Target for this series: a uniaxial stress of −2.528 GPa for SnO (P4/nmm), within 0.500 GPa, by adjusting the strain along [110] under uniaxial stress. Calculations are done with LDA in CP2K. Only the settings -2.4, -1.2, +1.2 and +2.4 % were available for the calculations.

Starting at −2.4 %, the calculation yielded −4.813 GPa. The present result is too low, and because more stretching needs more tensile stress, the appropriate side of the range is clear. The next run, at −1.2 %, returned −2.357 GPa. The result agrees with the target of −2.528 GPa within the tolerance, so no further runs are needed. The search took two runs.